This search covers 16 crystals that contain magnesium. The aim is a longitudinal speed of sound of 5.431 km/s, with a tolerance of 0.200 km/s, and the longitudinal speed of sound is computed with PBE in Quantum ESPRESSO 7.5 for one candidate at a time.

The following table lists the mean atomic mass of each candidate, known before the search.

```
candidate                  mean atomic mass (u)
MgTiO3 (cubic perovskite)                    24
Y2MgSe4 (spinel)                             74
MgZnCd2Se2S2 (Fmm2)                          67
Y4MgZnSe8 (F-43m)                            77
Mg2Si (antifluorite)                         26
Mg2ZrTiS6 (R3)                               38
CaMg3O4 (Pm-3m)                              22
CaMgS2 (P4/mmm)                              32
MgIn4CdO8 (F-43m)                            52
Mg3Zn2CdSe6 (P3m1)                           66
MgS (rock salt)                              28
MgSiO3 (R3c)                                 20
BaMg2Sb2 (P-3m1)                             86
Ba3MgS4 (Pm-3m)                              71
MgZnW2O8 (P2)                                49
Mg3Al (Cu3Au type)                           25
```

Within crystals that contain magnesium, earlier results link a higher mean atomic mass to a lower longitudinal speed of sound in most cases. This relation shapes the choice of candidates.

A first run for CaMg3O4 yields 8.890 km/s.

That is too high, so the next candidate should have a higher mean atomic mass. We chose Mg3Zn2CdSe6, whose mean atomic mass is 66 u, and it gives 4.165 km/s.

From a linear estimate through the last two points, the target corresponds to a mean atomic mass near 54 u. The closest candidate left is MgIn4CdO8, at 52 u, which yields 5.604 km/s.

This is within the tolerance, so this crystal is the one sought.